The goal was to find, among 9 crystals that contain aluminium, a crystal with a band gap of 1.2 eV, give or take 0.2 eV. Candidates were calculated one by one with r2SCAN+D3(BJ)-ATM in the unnamed code. For each candidate, the volume per atom was known from previous calculations. These values are collected in the following table.

<table>
<tr><th>candidate</th><th>structure</th><th>volume per atom (Å³)</th></tr>
<tr><td>ScAlIn2N4</td><td>Pmmm</td><td>11.3</td></tr>
<tr><td>LiAlO2</td><td>R-3m</td><td>7.9</td></tr>
<tr><td>Ti6AlSiC4</td><td>P-6m2</td><td>12.2</td></tr>
<tr><td>Al2O3</td><td>Pna2_1</td><td>8.9</td></tr>
<tr><td>AlInAs2</td><td>P-4m2</td><td>25.2</td></tr>
<tr><td>ThLuAl6</td><td>P-6m2</td><td>19.8</td></tr>
<tr><td>Al3B5N8</td><td>P3m1</td><td>10.2</td></tr>
<tr><td>ScAlN2</td><td>P4/mmm</td><td>9.9</td></tr>
<tr><td>LaScAl2O6</td><td>P4/mmm</td><td>10.1</td></tr>
</table>

This rule held for crystals that contain aluminium in earlier results: those with a larger volume per atom mostly had a smaller band gap. It shaped the order of the search.

First came Al3B5N8, and its band gap turned out to be 0.0 eV. Since the value was below the target, LiAlO2 was tried next, with a smaller volume per atom of 7.9 Å³. The result was 7.6 eV. Fitting a straight line to the two latest results gave a volume per atom of about 9.8 Å³. The nearest remaining candidate, ScAlN2 with 9.9 Å³, yielded 1.1 eV. This was the crystal in question, since its value lay within the tolerance of the target.